## Dependence of the in-plane stress of AlN (wurtzite) on biaxial strain in the (0001) plane

The biaxial strain in the (0001) plane at which AlN (wurtzite) attains an in-plane stress of 2.45 GPa, within 0.40 GPa, is sought through calculations with PET-MAD-S 1.6 in UPET. The runs are restricted to -1, -0.5, +0.5 and +1 %.

The search starts at −1 %, with −4.67 GPa. It is known that more stretching needs more tensile stress. As the value obtained so far is too low, +0.5 % is chosen next and yields 2.17 GPa. This is within the tolerance of the target, and the search ends.